This section looks for the biaxial strain in the (001) plane that gives TiWO5 (Amm2) a volume per atom of 12.59 Å³, within 0.02 Å³. All runs use PBEsol in VASP. Calculations are available only at -3.6, -2.4, -1.2 and 0 %.

A first calculation at −3.6 % yields 12.45 Å³. A result that is too low calls for a change of setting. The change is chosen because stretching a crystal usually gives it more volume. −1.2 % is taken next. It yields 12.74 Å³. A straight line through the last two runs reaches the target at about −2.4 %. The nearest available setting is −2.4 %. It gives 12.58 Å³. This value is close enough to the target. The search is complete.